# Screening crystals of space group Cm for a target longitudinal speed of sound

Which of 10 crystals of space group Cm has a longitudinal speed of sound of 5.962 km/s, within 0.090 km/s, is determined by calculating the longitudinal speed of sound of one candidate at a time with PET-OMAD-S in UPET.

The mean atomic mass of each candidate is already known and is listed below.

| candidate | mean atomic mass (u) |
|---|---|
| W2GeSn3 | 132.7 |
| Si8Ge3C | 37.9 |
| Al6SbAs3P2 | 47.5 |
| Mg3Zn2HgSe2S4 | 57.5 |
| Zn3CdO4 | 46.6 |
| GeSn3Pb3 | 150.1 |
| In4As2PN | 81.8 |
| WMoAs2P2 | 81.9 |
| Y2Sc3AlN6 | 35.3 |
| AlGaIn2AsP3 | 61.8 |

Among crystals of space group Cm, a higher mean atomic mass has in earlier results mostly gone with a lower longitudinal speed of sound, and the choice is made accordingly.

The search begins with Y2Sc3AlN6, which gives 8.347 km/s. Since the value exceeds the target, the search moves to a higher mean atomic mass and takes WMoAs2P2 (81.9 u). Its result is 5.910 km/s. The value is within the tolerance of the target, so this is the crystal that was looked for, and two runs were needed.